Which of 12 crystals that contain selenium has a formation energy of −0.45 eV/atom within 0.02 eV/atom? Candidates calculated in turn with rev-vdW-DF2 using Quantum ESPRESSO 7.5.

Earlier calculations give the following mean nearest-neighbour distance for the candidates.

\begin{tabular}{lr}
\hline
candidate & mean nearest-neighbour distance (Å) \\
\hline
Zr3TiSe8 (P-3m1) & 2.63 \\
Cd4TeSeS2 (P4mm) & 2.65 \\
WMoTe3Se (P-3m1) & 2.68 \\
PbSe (CsCl type) & 3.25 \\
ReMoSn2Se8 (P3m1) & 2.65 \\
Sn2TeSe (P2\_1/m) & 2.86 \\
WMoSe4 (P-3m1) & 2.54 \\
Sb8Se9 (R-3m) & 2.87 \\
Sb4SeS (P-3m1) & 2.87 \\
Ta3MoTe2Se6 (Pmm2) & 2.61 \\
PtSn3Se8 (C2/m) & 2.63 \\
PtTeSe (P3m1) & 2.63 \\
\hline
\end{tabular}

Earlier results for crystals that contain selenium show that a larger mean nearest-neighbour distance mostly goes with a higher formation energy. This guides the choice of candidates here. Start with WMoTe3Se: −0.21 eV/atom. Above target. The next candidate, WMoSe4, has a smaller mean nearest-neighbour distance of 2.54 Å and returns −0.62 eV/atom. Linear estimate: mean nearest-neighbour distance about 2.60 Å. Closest remaining candidate Ta3MoTe2Se6 (2.61 Å): −0.62 eV/atom. Below target, so larger mean nearest-neighbour distance next: Cd4TeSeS2, mean nearest-neighbour distance 2.65 Å, gives −0.46 eV/atom. This is the crystal sought. Search closed.